This workflow looks for the pressure that brings the change in volume per atom of TiH2 (fluorite) to -2.962 %, allowing a deviation of 0.100 %, and answers the question with PBE calculations in CP2K 2026.2. The available settings are 1.5, 3, 4.5 and 6 GPa, and runs at any other setting are not possible.

The first run, at 3 GPa, gives -1.995 %. This is too high, and a single run does not show which way the setting should move, so a second run follows at 1.5 GPa. It gives -1.022 %. A linear estimate based on the last two runs gives about 4.5 GPa, and the run at the nearest available setting, 4.5 GPa, results in -2.923 %. This meets the target within the allowed tolerance, and the search ends with three runs in total.